This section determines which biaxial strain in the (001) plane brings the density of TaW3Mo3 (Cm) to 14.83 g/cm³ within 0.01 g/cm³, using PBE in GPAW 26.7.0. Calculations are available only at -0.5, 0, +0.5 and +1 %.

At 0 %, the starting point, the value is 14.92 g/cm³. So far the value is too high. It is known that stretching a crystal usually lowers its density. The next run accordingly used +1 % and obtained 14.75 g/cm³. A straight line through the last two runs reaches the target at about +0.53 %. The nearest available setting is +0.5 %, which gives 14.83 g/cm³. The result is close enough to 14.83 g/cm³ to lie within the tolerance, so the search stops here.